# Which pressure gives LaLuAl2O6 (P-3m1) the minimum direct gap we want?

I want the minimum direct gap of LaLuAl2O6 (P-3m1) to come to 3.765 eV, within 0.010 eV, and I search for the pressure that achieves this with PBEsol calculations in GPAW. Runs are available at 0, 3, 6, 9 and 12 GPa and at no other setting.

At 9 GPa, the first result is 3.827 eV. Too high, but from one point I do not know which way to move. A second run at 6 GPa gives 3.770 eV. This is within the tolerance of the target, so I stop here after two runs.